The lattice parameter c of WSnO5 (Cm) as a function of pressure

We searched for the pressure that brought the lattice parameter c of WSnO5 (Cm) to 7.09 Å, to within 0.01 Å, using PBEsol calculations in the unnamed code. Only a fixed set of settings was available for the simulations: 0, 2.5, 5 and 10 GPa.

The search began at 0 GPa, which gave 7.15 Å.
The value so far was too high. Since pressure usually shortens the lattice parameters, the next run used 2.5 GPa, which gave 7.13 Å.
Since the last step had not gone far enough, a run at 5 GPa followed. It gave 7.09 Å.
With that, the target of 7.09 Å was met, and the search stopped.